Biaxial strain in the (100) plane as a control on the minimum direct gap of Pb2TeSe (Pmc2_1)

For Pb2TeSe (Pmc2_1), we search for the biaxial strain in the (100) plane that yields a minimum direct gap of 0.86 eV within 0.03 eV, running mBJ calculations in VASP 6.6.1. The crystal structures rest on a relaxation with PBEsol, carried out before the present calculations. Only the settings -1.5, 0, +1.5 and +3 % enter the calculations, so the answer must come from among them.

The search starts at 0 %, where the result is 0.68 eV.
The value lies below the target. One run alone does not reveal the direction, so we try -1.5 % next and obtain 0.52 eV.
A straight line through the last two runs reaches the target at about +1.7 %. The nearest available setting is +1.5 %, and it gives 0.86 eV.
This meets the target of 0.86 eV within the tolerance, so no further runs are needed.